**Mg3As2 (Pn-3m): finding the right share of As replaced by Sb for a target lattice parameter a**

What share of As replaced by Sb puts the lattice parameter a of Mg3As2 (Pn-3m) at 6.498 Å? Within 0.020 Å is good enough. We try settings one by one with PBEsol in VASP. The choices are 0, 25, 50, 75 and 100 %. Those are the only settings we can run.

Start with 0 %. It comes out at 6.163 Å. Too low at the extreme setting. So we can drop that end and look only the other way. 25 % is next. The result is 6.269 Å. Put a straight line through those two points. The target sits at roughly 79 %. We run 75 %, the nearest setting, and get 6.493 Å. Close enough to 6.498 Å. We can stop.